Here I determine, with PBEsol calculations in VASP, the biaxial strain in the (0001) plane at which WC (WC type) has a volume per atom of 9.610 Å³ within 0.040 Å³. My calculations cover -4.5, -3, -1.5 and 0 % and nothing else.

I start at 0 %, which gives 10.318 Å³. Because stretching a crystal usually gives it more volume and the current value is too high, the next setting to try is −3 %. It gives 9.827 Å³.

Drawing a straight line through the last two results, I expect the target at about −4.3 %. At −4.5 %, the nearest setting, I get 9.591 Å³. It meets the target of 9.610 Å³ within the tolerance, so I made no further runs.